The effective hole mass of 9 crystals that contain nitrogen is to be calculated with PW91 in VASP 6.6.1, one candidate at a time, until one meets 0.70 mₑ within 0.03 mₑ.

Earlier calculations provide the minimum direct gap for every candidate, as summarised below.

| candidate | structure | minimum direct gap (eV) |
|---|---|---|
| AlGa2P2N | Imm2 | 0.377 |
| InAlN2 | P-4m2 | 1.041 |
| GaAlN2 | P-4m2 | 2.678 |
| Li2CN2 | I4/mmm | 3.780 |
| GaN | zinc blende | 1.560 |
| MgGeN2 | R-3m | 2.672 |
| AlIn2N3 | Cmc2_1 | 0.892 |
| ScAlN2 | P4/mmm | 0.727 |
| ScAlN2 | P-4m2 | 2.928 |

Since earlier results for crystals that contain nitrogen show a larger minimum direct gap mostly accompanying a larger effective hole mass, the search among them relied on this tendency.

The first candidate is AlIn2N3, whose effective hole mass comes out as 0.34 mₑ. The value falls short of the target, so the next candidate has a larger minimum direct gap. This is GaN, with 1.560 eV, and it gives 0.34 mₑ. This is too low, so a crystal with a larger minimum direct gap comes next: MgGeN2, whose minimum direct gap is 2.672 eV. It gives 0.71 mₑ. This is the crystal that was sought, and the search ends here.